NiCuRh2 (Cm): finding the strain along [100] under uniaxial stress that gives a chosen transverse strain

For NiCuRh2 (Cm), the transverse strain depends on the strain along [100] under uniaxial stress. Runs with LDA in VASP 6.6.1 are used to find where it equals 0.3 %, within 0.1 %. Calculations can be run only at the settings -1.5, -0.75, +0.75 and +1.5 %.

The first run, at +1.5 %, gives −0.6 %. The value so far is too low. It is known that a crystal that is stretched in one direction usually shrinks across it. The next setting is therefore −0.75 %, on the side this points to. It gives 0.3 %. This lies within the tolerance. The search ends here.